Which of 8 crystals of space group P4/mmm that contain nitrogen has a heat capacity at 300 K of 20.6 J/(K·mol of atoms), to within 0.1 J/(K·mol of atoms), is determined by calculating one candidate after another with PET-OMAD-S in UPET.

The following table lists the volume per atom of the candidates as determined in earlier calculations.

```
candidate	volume per atom (Å³)
TiTaCN	10.213
ScAlN2	9.913
ZrTaCN	11.363
Hf2CN	11.788
HfTaCN	11.178
ScInN2	11.914
ZrHf3N4	11.473
ScHfN2	11.181
```

Earlier results for crystals of space group P4/mmm that contain nitrogen show that those with a larger volume per atom mostly have a higher heat capacity at 300 K. This was used to guide the choice of candidates.

The first candidate is HfTaCN, for which a heat capacity at 300 K of 19.2 J/(K·mol of atoms) is obtained.

Since the value is too low, the search moves to a larger volume per atom. For ScInN2, with 11.914 Å³, 20.7 J/(K·mol of atoms) is obtained.

This is within the tolerance of the target, 20.6 J/(K·mol of atoms), and this crystal is therefore identified as the one sought. The search ended after two runs.